Using G0W0@LDA in ABINIT 10.8.3, I look for the strain along [110] under uniaxial stress at which PbTiO3 (P4mm) reaches a minimum direct gap of 3.5 eV, within 0.1 eV. Before these calculations, all structures were relaxed with PBEsol. Runs are available at 0, +1.5, +3 and +4.5 % and at no other settings.

At 0 %, the result is 3.8 eV. My first run used the setting at one end of the range, and its result came out too high. That leaves only settings on one side, so I ran +3 % next, which gives 3.3 eV. From a straight line through the last two points, the target lies at roughly +1.8 %. I use +1.5 % and get 3.5 eV. This meets the target within the tolerance, which ends the search after three runs.